Task: find the biaxial strain in the (0001) plane that gave AlGaIn2Sb4 (P3m1) a strain normal to the plane of 1.3 %, to within 0.1 %. The calculations were done with PET-MAD-S 1.6 in UPET. Runs could be carried out only at -2.4, -1.2, +1.2 and +2.4 %, so the search was restricted to these settings.

At +2.4 %, the first calculation gave -1.1 %.
Given a value that was too low, and given that a crystal that is stretched in a plane usually gets thinner across it, the search moved to +1.2 %. The calculation returned -0.6 %.
Treating the last two results as lying on a straight line gave an estimate of about -3.4 %, so the next run was made at -2.4 %, yielding 1.3 %.
This fell within the tolerance, so the search was complete after three runs.

The following table summarises the runs in the order in which they were done.

| strain (%) | normal strain (%) |
|---|---|
| 2.4 | -1.1 |
| 1.2 | -0.6 |
| -2.4 | 1.3 |